Here the question is which of 11 crystals of space group R3c gives a band gap of 0.47 eV. A deviation of 0.10 eV is allowed. The band gap is calculated candidate by candidate, using LDA in GPAW 26.7.0. The geometries were not relaxed in this step. They had been relaxed with PBEsol before.

No calculation is needed for the mean atomic mass. It is known for every candidate, as listed.

| candidate | mean atomic mass (u) |
|---|---|
| TaAgS3 | 77 |
| YInO3 | 50 |
| AlGaO3 | 29 |
| LiNbO3 | 30 |
| LiTaO3 | 47 |
| AlInO3 | 38 |
| FeSbO3 | 45 |
| GaBiO3 | 65 |
| ScGaO3 | 33 |
| TiZnO3 | 32 |
| CdTiO3 | 42 |

Earlier results cover crystals of space group R3c. In them, the band gap is mostly smaller where the mean atomic mass is higher. This helps decide which candidate to try.

1. Start with ScGaO3. The calculation gives 3.85 eV.
2. Too high. The next candidate needs a higher mean atomic mass. That is TaAgS3, at 77 u. Its result is 0.49 eV.

This is the crystal we were looking for.